An elastic constant C11 target and a screen of crystals that contain potassium

Which of these 9 crystals that contain potassium has an elastic constant C11 of 46.4 GPa, give or take 5.0 GPa? One candidate at a time, PET-OMAD-S calculations in UPET 0.3.1 answer that.

From earlier calculations, the mean nearest-neighbour distance of each candidate is already known:

```
candidate          mean nearest-neighbour distance (Å)
KLaS2 (R-3m)                                     2.980
KLiZnTe2 (I-4m2)                                 2.902
KLiCu2Te2 (P-3m1)                                2.781
KYAu10 (P6/mmm)                                  2.840
CsKMgSe2 (P-4m2)                                 2.974
CsKIBr (P4mm)                                    3.430
KHF2 (I4/mcm)                                    1.546
KZnSb (P4/nmm)                                   2.990
KSbO3 (R-3)                                      2.126
```

Among crystals that contain potassium, a larger mean nearest-neighbour distance mostly goes with a lower elastic constant C11, at least in earlier results. That is a useful guide here.

A first run on KYAu10 yields 159.1 GPa. Since the result is above the target, I picked CsKIBr, with a larger mean nearest-neighbour distance of 3.430 Å, and got 19.2 GPa. To bring the value up, KZnSb is next, as its mean nearest-neighbour distance is smaller (2.990 Å). The result is 48.6 GPa. Close enough: this is the crystal that was wanted.